Which of 16 point defects in crystals that contain carbon reaches a maximum gap near the Fermi level of 1.62 eV within 0.10 eV? We answer this by calculating each candidate in turn with PBEsol in Quantum ESPRESSO.

Earlier calculations give the distance to the site's neighbours of each candidate, as the table lists.

```
candidate  crystal structure                      defect  mean distance to neighbours (Å)
TiSiC2                  P3m1  As-doped, cell of 48 atoms                           2.3445
Na2PdC2                P-3m1  Ag-doped, cell of 30 atoms                           2.0004
TiSi2C3                 P3m1  Ta-doped, cell of 48 atoms                           2.0222
HfSi4C5                  I-4   N-doped, cell of 40 atoms                           1.9292
Si4GeC5                 P3m1  Sb-doped, cell of 40 atoms                           2.0585
TiC              zinc blende                       25% N                           1.9856
CuCSN                 P6_3mc  Zn-doped, cell of 32 atoms                           1.9740
Si4SnC5                 P3m1   B-doped, cell of 40 atoms                           1.9594
ZnCdC2O6                 R-3                    12.5% Ga                           1.7646
CaCd2C3N6               C2/m                     5.56% O                           1.2162
GeC3O8                    C2                     12.5% N                           1.4572
SiC                 wurtzite   B-doped, cell of 48 atoms                           1.9328
C                    diamond  Li-doped, cell of 54 atoms                           1.7925
HfTiSi2C4               P3m1  In-doped, cell of 32 atoms                           2.2049
SnC              zinc blende  Ge-doped, cell of 32 atoms                           2.4694
SiPbC2                  P3m1  Al-doped, cell of 48 atoms                           2.0744
```

Earlier results for point defects in crystals that contain carbon show that those with a larger distance to the site's neighbours mostly have a smaller maximum gap near the Fermi level. This guides the choice of candidates. The search starts with Li-doped C and yields 1.99 eV. Since the value lies above the target, we choose a larger distance to the site's neighbours and calculate N-doped HfSi4C5 (1.9292 Å), which gives 1.60 eV. It is the crystal the search is after, so no further candidate is checked.